Searching crystals that contain lead for a given minimum direct gap

The aim is to find, among 12 crystals that contain lead, a crystal with a minimum direct gap of 0.485 eV within 0.080 eV. Candidates are calculated one after another with PBE in SIESTA 5.4.2. The formation energy of each candidate is known from earlier calculations and is listed below.

```
candidate            formation energy (eV/atom)
BaSn2PbO6 (Amm2)                          −1.71
CsPbI3 (P4/mbm)                           −1.30
LaNbPb2O6 (Pmm2)                          −2.32
SrSn2PbO6 (P4mm)                          −1.72
SrZrSnPbO6 (P4/mmm)                       −2.41
SrSn2PbO6 (P4/mmm)                        −1.72
PtPb4O6 (R-3c)                            −0.92
MgZnPb6Se8 (P2/m)                         −0.65
HfSnPb2O6 (I4/m)                          −1.98
CdPb3S4 (R-3m)                            −0.60
ZnHg2Pb3Te6 (P3m1)                        −0.22
ZrSn2Pb3O9 (Cmm2)                         −1.72
```

Earlier results for crystals that contain lead show that those with a higher formation energy mostly have a smaller minimum direct gap. This guides the choice of candidates. The search begins with ZrSn2Pb3O9. Its minimum direct gap is 2.369 eV. To bring the value down, the search moves to a higher formation energy. With −0.60 eV/atom, CdPb3S4 is chosen, and it gives 0.774 eV. Next comes ZnHg2Pb3Te6, whose formation energy of −0.22 eV/atom is closest to the linear estimate of −0.40 eV/atom. Its result is 0.465 eV. With this result, the search has found its crystal after three runs.